The study seeks the pressure at which WSi2 (I4/mmm) has a density of 10.14 g/cm³, within 0.01 g/cm³. We run r2SCAN in the unnamed plane-wave code to find it. Runs are available at 0, 2, 4 and 6 GPa and at no other setting.

The search begins at 2 GPa, which gives 9.99 g/cm³.

It is known that pressure raises the density. As the present result is too low, the search continues with 6 GPa and finds 10.15 g/cm³.

This is within the tolerance, so the search ends.

Exactly 10.14 g/cm³ would follow, by interpolation between the runs, at about 5.75 GPa.